## Biaxial strain in its plane and the mean nearest-neighbour distance of TiSe2 (single layer)

For TiSe2 (single layer), which biaxial strain in its plane gives a mean nearest-neighbour distance of 2.6019 Å, within 0.0006 Å? Each run is a revPBE calculation in SIESTA 5.4.2. Only the following settings are available: -0.5, 0, +0.5 and +1 %.

Start at 0 %. Result: 2.5973 Å.
Because stretching a crystal usually moves its atoms apart and the current value is too low, the next setting to try is +0.5 %. This yields 2.6015 Å.
The result is close enough to the target 2.6019 Å. No further run is needed.